For TiB2 (P6/mmm), we want the share of Ti replaced by Nb that gives a distance to the site's neighbours of 2.3770 Å within 0.0050 Å. Calculations with HSE06 in the unnamed code settle this. Keep in mind that runs can be done only at 0, 4.17, 6.25 and 12.5 %.

The search begins with a run at 4.17 %, which gives 2.3900 Å.

Too high so far, and with one point the direction is unknown. The run at 6.25 % gives 2.3904 Å.

Since the last step went the wrong way, we try 0 % on the opposite side. It gives 2.3641 Å.

There is no setting that works here. The target of 2.3770 Å falls between the results for 0 % and 4.17 %, two neighbouring settings, and both miss it by more than the tolerance. 0 % is nearer, at 2.3641 Å. A straight-line estimate gives about 2.1 %.